For TaP (I4_1md), the strain along [110] under uniaxial stress giving a volume per atom of 16.020 Å³ within 0.010 Å³ is located with LAK calculations in VASP 6.6.1. The settings available for runs are limited to -0.8, 0, +0.8 and +1.6 %.

At 0 %, a value of 16.098 Å³ is obtained.

It is known that stretching a crystal usually gives it more volume. With the current value too high, -0.8 % was therefore chosen next, and 16.024 Å³ was obtained. This is within the tolerance, and the search ends.